**The share of V replaced by W at which TaVC2 (P-6) attains a prescribed density**

We search for the share of V replaced by W that gives TaVC2 (P-6) a density of 12.854 g/cm³ within 0.200 g/cm³. The density is calculated with PBEsol in VASP. Only the settings 0, 33.3, 66.7 and 100 % are available for calculation.

At 100 %, the first run yields 14.171 g/cm³. At the starting setting, which lies at one end of the range, the value came out too high. All remaining candidates lie on one side of this setting. Of these, 33.3 % was run next. Its result is 11.496 g/cm³.

From a straight line through the last two results, the target lies at about 67 %. The next run is at 66.7 % and gives 12.853 g/cm³. This is within the tolerance. The search is complete.